Goal: the share of Ge replaced by Bi at which the lattice parameter b of SiGe3 (C2/m) reaches 4.1192 Å, within 0.0050 Å. Calculations use PET-OMat-S in UPET. The available settings are 0, 4.17, 8.33 and 16.67 %. No others can be run.

First setting 0 %. The value comes out as 4.0164 Å. Run one was at an extreme setting. The value was below the target. Only one direction is left to search. 4.17 % was tried next. Result: 4.0488 Å.

A straight line through the last two runs reaches the target at about 13.2 %. The nearest available setting is 16.67 %. It gives 4.1197 Å. This is close enough. The search is complete after three runs.